At what pressure is the volume per atom of LaFeAsO (P4/nmm) equal to 16.0 Å³, within 0.1 Å³? We answer with r2SCAN runs in VASP. The search is restricted to 0, 4, 8, 12 and 16 GPa, since no other settings can be run.

We begin at 16 GPa and obtain 15.2 Å³. So far the result is too low, and pressure lowers the volume per atom. This points to 8 GPa, which gives 16.0 Å³. This lies within the tolerance, so the search ends after two runs.